### Search for the biaxial strain in the (110) plane that gives ScTaSi2O8 (I-4m2) the wanted mean nearest-neighbour distance

At which biaxial strain in the (110) plane does the mean nearest-neighbour distance of ScTaSi2O8 (I-4m2) reach 1.7031 Å, within 0.0005 Å? This was determined with PBEsol calculations in SIESTA. Runs are restricted to -0.75, 0, +0.75 and +1.5 %.

At +0.75 %, the initial value is 1.7097 Å. Given that stretching a crystal usually moves its atoms apart, and that the value so far is too high, the next setting is 0 %. It gives 1.7063 Å. A straight line through the last two runs reaches the target at about −0.71 %. The nearest available setting is −0.75 %, which gives 1.7029 Å. The search stops at −0.75 %, which gives 1.7029 Å and so meets the target.